**Setting pressure for a target change in volume per atom in KI (rock salt)**

This entry seeks the pressure at which KI (rock salt) has a change in volume per atom of -11.2 %. A deviation of 0.7 % is accepted. The runs use PET-MAD-S 1.6 in UPET. Each run must use one of the settings 2, 4, 6 and 8 GPa.

The search starts at 4 GPa. The value there is -18.4 %. This falls short of the target. A second setting is tried to see the trend. At 8 GPa the result is -26.5 %.

A straight line through the last two runs reaches the target at about 0.4 GPa. The nearest available setting is 2 GPa. It gives -11.6 %. This is close enough to the target. No further runs are needed.